The task is to find, among 9 crystals that contain gallium, one with an effective hole mass of 1.599 mₑ, give or take 0.040 mₑ. Each candidate is calculated in turn with PBEsol in VASP. Earlier calculations already give the band gap of each candidate. The table below lists them.

| candidate | structure | band gap (eV) |
|---|---|---|
| BaHfGa2O6 | I-42m | 2.619 |
| La2GaInO6 | R3 | 3.194 |
| AlGa2N3 | I-4m2 | 2.409 |
| Na2AlGaO4 | P-3m1 | 1.348 |
| GaCu2BiSe4 | I-4 | 0.683 |
| Al2Ga3InAs5P | Cm | 0.631 |
| Al3Ga2As2P3 | R3m | 1.157 |
| Ga5In3P8 | Pm | 1.049 |
| Al2GaInN4 | P-42m | 1.890 |

Past calculations on crystals that contain gallium point to a trend. A larger band gap mostly comes with a larger effective hole mass. This guides the choice of candidates.

We start with GaCu2BiSe4. The calculation gives 0.780 mₑ. That is too low, so the next candidate should have a larger band gap. The choice is Al2GaInN4, whose band gap is 1.890 eV. It gives 0.482 mₑ. With Al2GaInN4, the value went the wrong way. The band gap clearly does not tell the whole story. We continue. Since the result is too low, we move to La2GaInO6, whose band gap of 3.194 eV is larger. Its result is 1.587 mₑ. That makes this crystal the answer. It took three runs to find it.